## Matching a target change in volume per atom within point defects in crystals that contain carbon

Search among 10 point defects in crystals that contain carbon for a change in volume per atom of 4.552 % within 0.300 %, calculating one candidate at a time with PET-OMat-S in UPET. Each candidate already has a calculated distance to the site's neighbours, listed below.

| candidate | crystal structure | defect | mean distance to neighbours (Å) |
|---|---|---|---|
| TiSiC2 | P3m1 | B-doped, cell of 36 atoms | 1.78 |
| Zr3HfC2N2 | Cm | 25% S | 2.49 |
| TiC | rock salt | Mo-doped, cell of 32 atoms | 2.16 |
| SiC | P6_3mc | 25% N | 1.87 |
| HfTiC2 | R-3m | P-doped, cell of 28 atoms | 2.42 |
| Hf2TiC3 | P-3m1 | Nb-doped, cell of 24 atoms | 2.25 |
| Si4GeC3 | P-43m | B-doped, cell of 32 atoms | 1.94 |
| Zr5Ga2C3 | R-3m | Hf-doped, cell of 30 atoms | 2.37 |
| TiAlMo2C2 | P6_3/mmc | 6.25% V | 2.04 |
| Ta3Mo3Si2C4 | P-3m1 | 11.1% V | 2.07 |

In earlier results for point defects in crystals that contain carbon, the change in volume per atom is mostly larger when the distance to the site's neighbours is larger. This is used to pick candidates. First candidate: SiC with 25% N, change in volume per atom -2.170 %. That is too low, so the next candidate has a larger distance to the site's neighbours: P-doped HfTiC2, with 2.42 Å. It gives 3.224 %. The value lies below the target, and a candidate with a larger distance to the site's neighbours is taken: Zr3HfC2N2 with 25% S (2.49 Å), which gives 5.534 %. The search stops here. Judging by the results so far and the rule that guided the search, the wanted crystal has a distance to the site's neighbours between 2.42 Å and 2.49 Å. None of the candidates not yet tried is in that range. The closest so far is Zr3HfC2N2 with 25% S, with 5.534 %.